### Finding the biaxial strain in its plane that gives AgBP2S6 (single layer) the mean nearest-neighbour distance we want

For AgBP2S6 (single layer), we look for the biaxial strain in its plane that brings the mean nearest-neighbour distance to 2.054 Å, within 0.001 Å. Each run uses PBE in the unnamed code. The runs are limited to -1.5, -0.75, 0, +0.75 and +1.5 %, and nothing in between.

Our first try is at 0 %, and it comes out at 2.047 Å. Right now we are too low. Here the physics helps: stretching a crystal usually moves its atoms apart. That points us to +1.5 %, which gives 2.054 Å. That is within the tolerance, so we stop here after two runs.